We search 11 films that contain lithium for a surface energy of 0.56 J/m², within 0.05 J/m². The calculations use r2SCAN in the unnamed code. One candidate is done at a time. We start from known values. Earlier calculations give the following mean nearest-neighbour distance for the candidates:

| candidate | crystal structure | film | mean nearest-neighbour distance (Å) |
|---|---|---|---|
| LiC6(10-10) | P6/mmm | 3.7 Å | 1.46 |
| Li2PtSb(110) | F-43m | 13.5 Å | 2.64 |
| LiInO2(100) | I4_1/amd | 6.5 Å | 2.12 |
| LiCu2F5(001) | Cmcm | 14.6 Å | 1.87 |
| Li2ScInO4(100) | I-4m2 | 4.2 Å | 2.10 |
| CaLi2SiO4(100) | I-42m | 12.6 Å | 1.79 |
| Li7Sn2(100) | Cmmm | 9.7 Å | 2.71 |
| LiAgF4(001) | P2_1/c | 4.0 Å | 1.87 |
| LiF(110) | rock salt | 12.9 Å | 1.94 |
| Li2S(110) | antifluorite | 8.1 Å | 2.40 |
| LiSiNO(100) | Pca2_1 | 10.5 Å | 1.69 |

The choice rests on earlier results for films that contain lithium. In these, the surface energy mostly falls as the mean nearest-neighbour distance rises. Li2ScInO4(100) is calculated first. It gives 0.93 J/m². The result is above the target. So the next pick is LiInO2(100), with a larger mean nearest-neighbour distance of 2.12 Å. It gives 0.89 J/m². The last result is too high. So a crystal with a larger mean nearest-neighbour distance is next: Li2S(110), with 2.40 Å. It gives 0.58 J/m². This crystal matches the target 0.56 J/m². The search stops after three runs.